# Which of the crystals of space group R-3 has the wanted minimum direct gap?

Our goal is a minimum direct gap of 0.9 eV, within 0.2 eV, among 12 crystals of space group R-3. We compute the minimum direct gap of one candidate after another with r2SCAN+rVV10 in VASP. The calculations start from crystal structures that PBEsol has already relaxed.

We already know the mean atomic mass of every candidate, as the table shows.

```json
[
  {"candidate": "TiGeO3", "mean atomic mass (u)": 33.70},
  {"candidate": "Al2O3", "mean atomic mass (u)": 20.39},
  {"candidate": "Al3InO6", "mean atomic mass (u)": 29.18},
  {"candidate": "Li8PbO6", "mean atomic mass (u)": 23.91},
  {"candidate": "HfCdB2O6", "mean atomic mass (u)": 40.85},
  {"candidate": "IClO", "mean atomic mass (u)": 59.45},
  {"candidate": "Li8GeO6", "mean atomic mass (u)": 14.94},
  {"candidate": "YAl3O6", "mean atomic mass (u)": 26.58},
  {"candidate": "TiSnO3", "mean atomic mass (u)": 42.91},
  {"candidate": "Al3GaO6", "mean atomic mass (u)": 24.67},
  {"candidate": "Ba2TaBiO6", "mean atomic mass (u)": 76.06},
  {"candidate": "MnSnO3", "mean atomic mass (u)": 44.33}
]
```

Earlier results for crystals of space group R-3 show that those with a higher mean atomic mass mostly have a smaller minimum direct gap. We use this to guide the choice. We start with TiSnO3, whose minimum direct gap comes out at 1.6 eV. That is too high, so we turn to a crystal with a higher mean atomic mass: MnSnO3, with 44.33 u. It gives 0.8 eV. So this is the crystal we want. The search takes two runs in total.